Using PET-OMAD-S in UPET, we calculate the maximum zone-centre phonon frequency without LO shift of 12 crystals of space group Amm2 one at a time until one comes to 1353.80 cm⁻¹, within 20.00 cm⁻¹.

The following table collects the mean nearest-neighbour distance of the candidates, as found in earlier calculations.

| candidate | mean nearest-neighbour distance (Å) |
|---|---|
| TaNbVN3 | 2.1426 |
| HfVSi4 | 2.5022 |
| Ga4BiSb3 | 2.6561 |
| La2Al4Cu3Ag3 | 2.6816 |
| In2Cu3Au3 | 2.6638 |
| Ca2AgGe | 2.9047 |
| KLaTi2O6 | 2.0464 |
| Sr2Zr2P3Cl3 | 2.6342 |
| ZrTi2WN2 | 2.0622 |
| HfTaNb4N6 | 2.1841 |
| Al2B2SbN3 | 1.6570 |
| ScZrGa2Ge2 | 2.7769 |

We choose with a rule drawn from earlier results for crystals of space group Amm2: a larger mean nearest-neighbour distance mostly means a lower maximum zone-centre phonon frequency without LO shift. We calculate HfTaNb4N6 first and obtain 649.74 cm⁻¹. The result lies below the target. We therefore move to Al2B2SbN3, with a smaller mean nearest-neighbour distance of 1.6570 Å, and obtain 1345.28 cm⁻¹. This is the crystal we were looking for, and the search ends here.